Lattice parameter a of YSc6InN8 (C2/m) as a function of pressure

At which pressure does the lattice parameter a of YSc6InN8 (C2/m) equal 10.167 Å, within 0.010 Å? The question is answered by PBE calculations in Quantum ESPRESSO. Calculations can be carried out only at the following settings: 0, 3, 6, 9 and 12 GPa.

The first run, at 0 GPa, gives 10.277 Å. At this stage the result was too high. It is known that pressure usually shortens the lattice parameters. Accordingly, the search moved to 6 GPa, where the calculated value was 10.173 Å. As this is within the tolerance of the target value, no further runs were made. The search required two runs.